At what shear strain between [110] and [001] does the band gap of KNbO3 (P4mm) come to 2.17 eV, within 0.01 eV? To answer this, we ran calculations with TPSS in Quantum ESPRESSO at a sequence of settings. The geometries entering these calculations come from an earlier relaxation with HSE06. Only the settings 0, +1.8, +3.6 and +5.4 % were available for runs, and no values between them have been computed.

At 0 %, the first calculation returned 1.76 eV. Since the first result was too low and had come from a setting at the edge of the range, every remaining candidate lay on a single side of it. The search moved to +3.6 %, and this run gave 2.17 eV. That is close enough to the target of 2.17 eV, and no further runs were needed.